Finding the thickness of a film with (110) faces that gives ZrAlC2 (P4/mmm) a chosen density of states near the Fermi level

The question here is at which thickness of a film with (110) faces the density of states near the Fermi level of ZrAlC2 (P4/mmm) reaches 0.555 states/eV per atom, within 0.010 states/eV per atom. We answer it with LDA calculations in CP2K 2026.2. The available settings are limited to 4.6, 6.8, 9.1 and 11.4 Å.

The first calculation is done at 4.6 Å. It comes out at 0.362 states/eV per atom.

The value from the first run, made at one end of the range of settings, is too low. The remaining candidates all lie on one side of it. Taking 6.8 Å next, we get 0.550 states/eV per atom. This is close enough to the target, and no further runs are needed.